Finding the biaxial strain in the (001) plane that gives TiNb3O8 (Immm) a wanted density of states near the Fermi level

The task: find the biaxial strain in the (001) plane at which TiNb3O8 (Immm) has a density of states near the Fermi level of 0.39 states/eV per atom, to within 0.01 states/eV per atom. Each run is an RPBE calculation in SIESTA 5.4.2. The structures used here come from an earlier relaxation with r2SCAN, a different method. The choice is limited to -3, -2, -1 and 0 %, the only settings at which runs can be made.

Start with 0 %: the result is 0.42 states/eV per atom. The first result, taken at an end of the range, was too high. That leaves settings on one side only, so we go on with -1 %, which yields 0.39 states/eV per atom. This is within the tolerance, so the search stops here.